We screen 14 crystals that contain sulfur for an effective electron mass of 0.577 mₑ, allowing 0.020 mₑ, with sequential PBE+D3(BJ) calculations in CP2K 2026.2. The crystal structures come from a prior relaxation with PBEsol. Earlier calculations give the following values of minimum direct gap for the candidates.

```json
[
  {"candidate": "MgPb2SeS2", "structure": "Imm2", "minimum direct gap (eV)": 1.083},
  {"candidate": "GaBSO2", "structure": "Ima2", "minimum direct gap (eV)": 2.232},
  {"candidate": "MgZn3CdS5", "structure": "R3m", "minimum direct gap (eV)": 1.712},
  {"candidate": "Al2Ga2Bi2S9", "structure": "Pbam", "minimum direct gap (eV)": 1.267},
  {"candidate": "Zn3Cd2HgS6", "structure": "P3m1", "minimum direct gap (eV)": 0.766},
  {"candidate": "AgBi2S3Br", "structure": "P2_1/m", "minimum direct gap (eV)": 1.317},
  {"candidate": "MgZnCdS3", "structure": "P3m1", "minimum direct gap (eV)": 1.791},
  {"candidate": "Li2GePbS4", "structure": "I-4", "minimum direct gap (eV)": 1.657},
  {"candidate": "Cs2CdS2O6", "structure": "R-3m", "minimum direct gap (eV)": 3.529},
  {"candidate": "Mg2Cd2HgS5", "structure": "R3m", "minimum direct gap (eV)": 0.949},
  {"candidate": "ZnSiCS", "structure": "R3m", "minimum direct gap (eV)": 2.020},
  {"candidate": "Zn3TeSeS", "structure": "P3m1", "minimum direct gap (eV)": 0.479},
  {"candidate": "ZnCd5S6", "structure": "R3", "minimum direct gap (eV)": 1.301},
  {"candidate": "CdZnS2", "structure": "Pm", "minimum direct gap (eV)": 1.380}
]
```

Among crystals that contain sulfur, earlier results indicate that the minimum direct gap and the effective electron mass mostly rise together, with a larger minimum direct gap pointing to a larger effective electron mass. This guides the search.

1. The search begins with Zn3Cd2HgS6, which yields 0.127 mₑ.
2. The result lies below the target, which points to GaBSO2 with its larger minimum direct gap of 2.232 eV. It yields 0.366 mₑ.
3. From a straight line through the two most recent results, the target corresponds to a minimum direct gap of about 3.526 eV. The closest remaining crystal is Cs2CdS2O6 (3.529 eV), with a result of 0.577 mₑ.

This crystal is therefore the one we look for, and the search ends.